## Locating a prescribed mean nearest-neighbour distance within crystals that contain carbon

Which of 12 crystals that contain carbon has a mean nearest-neighbour distance of 2.444 Å, within 0.030 Å? The mean nearest-neighbour distance is calculated for one candidate at a time with PBE in VASP 6.6.1. We know the mean atomic mass of all candidates beforehand. It is given in the table.

```
candidate,structure,mean atomic mass (u)
Ti4ZnSnC2,P-6m2,49.95
TaNb2VC2,Cm,73.62
TaSiSnC,Pmm2,84.94
SnC3O8,P3m1,23.56
Nb3W3C5,Cm,80.94
VAlSiC,R3m,29.50
Nb3CN2,P-6m2,53.12
Hf2TaNbC2N2,R3m,85.36
Ta2NbC3,P-6,81.81
GePb2C,Cm,124.76
Si2SnC5,Cm,29.37
MgGeC2N4,C2/m,22.12
```

Among crystals that contain carbon, a higher mean atomic mass has mostly gone with a larger mean nearest-neighbour distance in earlier results. The search uses this to choose among the candidates.

A first calculation for Ti4ZnSnC2 gives a mean nearest-neighbour distance of 2.327 Å. This is too low, so a crystal with a higher mean atomic mass comes next. It is Nb3CN2, with a mean atomic mass of 53.12 u, and it gives 2.232 Å. With Nb3CN2, the search moves away from the target. The mean atomic mass clearly does not account for everything. We proceed nonetheless. The next candidate, TaNb2VC2, has a higher mean atomic mass of 73.62 u, since the last result was too low. It gives 2.121 Å. The result for TaNb2VC2 moved away from the target, against the rule of thumb. The mean atomic mass is evidently not all that counts. The search continues. The next candidate, Hf2TaNbC2N2, has a higher mean atomic mass of 85.36 u, since the last result was too low. It gives 2.241 Å. Too low a result points to a crystal with a higher mean atomic mass. The choice is GePb2C, with 124.76 u. It yields 2.452 Å. This lies within the tolerance. This crystal is the one that was sought.